# Searching among crystals that contain oxygen for a chosen longitudinal speed of sound

This search covers 14 crystals that contain oxygen. The aim is a longitudinal speed of sound of 7.8 km/s, within 0.2 km/s, calculated with PBEsol in VASP 6.6.1, one crystal after another. For each candidate, the volume per atom is already known from earlier calculations. The table collects these values.

| candidate | structure | volume per atom (Å³) |
|---|---|---|
| KCu3O2 | R-3m | 16.294 |
| WO3 | P4/nmm | 13.934 |
| YInO3 | R32 | 13.609 |
| RbK2TaO8 | I-4 | 15.475 |
| CdTeO4 | Pmn2_1 | 14.669 |
| BaCaZr2O6 | Fm-3m | 14.273 |
| LuGaO3 | R3c | 11.098 |
| Na2TaNbO6 | Fm-3m | 12.287 |
| MgSc4CdO8 | F-43m | 12.429 |
| MoO2 | Fd-3m | 11.193 |
| Ti2SnPbO6 | P4mm | 12.958 |
| SiO2 | P3_221 | 12.899 |
| HfSiO4 | Cmmm | 10.100 |
| LaLuV2O8 | I-4m2 | 13.660 |

Within crystals that contain oxygen, earlier results show that a larger volume per atom mostly means a lower longitudinal speed of sound. The search relies on this rule for these crystals only.

The calculation for WO3, our first pick, gives 6.8 km/s. Since the value is too low, we try SiO2, which has a smaller volume per atom (12.899 Å³). Result: 5.7 km/s. The result for SiO2 moves away from the target, against the rule of thumb. So the volume per atom is not all that counts, and we continue. We need a higher value and turn to HfSiO4, with a smaller volume per atom of 10.100 Å³. It returns 7.7 km/s. The result meets the target of 7.8 km/s, so this crystal is the answer.